We sought the pressure at which the volume per atom of Ta2Pb2O7 (Fd-3m) reaches 13.68 Å³ to within 0.04 Å³, using AM05 calculations in VASP. Runs are available at 0, 3, 6 and 12 GPa and at no other settings.

An initial calculation at 0 GPa returned 13.90 Å³. The current result was too high, and given that pressure lowers the volume per atom, the appropriate next setting was 3 GPa. This run returned 13.66 Å³. With this value inside the tolerance, the search was concluded.